Calculations with r2SCAN+rVV10 in VASP were used to locate the pressure at which the mean nearest-neighbour distance of ZrTi2Si2Ge (Cmmm) came to 2.604 Å, within 0.002 Å. Only the settings 0, 5, 10 and 15 GPa were available for the calculations.

We started at 0 GPa and obtained 2.616 Å.

Because pressure usually brings the atoms closer together and the last result was too high, the search proceeded to 5 GPa. This run gave 2.604 Å. This value fell within the tolerance, so the search was concluded after two runs.